Task: tune the biaxial strain in the (010) plane until Mn3FeP4 (Pm) has a net spin moment per atom of 0.583 μB, within 0.004 μB. All runs are PBE in the unnamed plane-wave code. The available settings are limited to -0.75, 0, +0.75 and +1.5 %, and the answer must be sought among these.

Starting point 0 %, result 0.570 μB.

That falls short, but one run isn't enough to pick a direction. At +1.5 % we get 0.491 μB.

The last step went the wrong way, so next is -0.75 %, on the other side. It gives 0.580 μB.

That matches 0.583 μB within the tolerance. Search finished.

All runs so far, in the order we ran them:

| strain (%) | net moment per atom (μB) |
|---|---|
| 0 | 0.570 |
| 1.5 | 0.491 |
| -0.75 | 0.580 |